The task: find the strain along [0001] under uniaxial stress at which Hg (P6/mmm) has a uniaxial stress of 0.166 GPa, to within 0.040 GPa. Each run is a PET-MAD-S 1.6 calculation in UPET. Only the settings -1.6, -0.8, +0.8 and +1.6 % are available for runs.

The search begins at -0.8 %, which gives -0.235 GPa.

The value is too low. Since more stretching needs more tensile stress, the next setting to try is +1.6 %, which gives 0.358 GPa.

A linear estimate from the last two runs points to about +0.82 %, so we run at +0.8 %, the closest setting, and get 0.186 GPa.

That is close enough to 0.166 GPa, so we stop.